At which share of Na replaced by K the lattice parameter a of NaH (rock salt) reaches 4.79 Å, within 0.04 Å, is determined below by a series of PBE calculations in GPAW. The available runs are restricted to the settings 0, 25, 50, 75 and 100 %.

The first run, at 75 %, gives 5.50 Å. The result lies above the target. To establish the direction, a second calculation is carried out at 50 %, which yields 5.31 Å. The last step moved in the right direction but not far enough. The next run, at 25 %, goes further and gives 5.09 Å. The last change went the right way but fell short, so the next run is made further on, at 0 %. It gives 4.82 Å. The value is within the tolerance of the target, so the search stops here, after four runs in total.